The question is which of 9 crystals that contain antimony has an effective hole mass of 0.654 mₑ, within 0.080 mₑ. The effective hole mass is calculated for one candidate at a time with TPSS in VASP. All structures had been relaxed beforehand, with PBE. From earlier calculations, the following values of band gap are available for the candidates:

```
candidate   structure  band gap (eV)
BiSbO4           Cmmm          0.903
TiCdSbN          P3m1          0.502
B5Sb3As2          R3m          0.617
PbSbAsO6         P312          2.039
TaSbO5           Amm2          1.174
Li2TaSbO6          R3          3.107
Ag6BiSbSe6         R3          0.738
Ta3SbO10           Pm          1.690
Al5Sb3As2         R3m          0.702
```

The candidates were chosen with the help of a trend seen in earlier results for crystals that contain antimony: where the band gap is larger, the effective hole mass is mostly larger as well.

1. The first candidate is Ag6BiSbSe6, for which 0.481 mₑ is obtained.
2. Too low a value is found, so the search moves to a larger band gap. For BiSbO4, with 0.903 eV, 0.695 mₑ is obtained.

With this, the sought crystal is found, and no further candidates were calculated.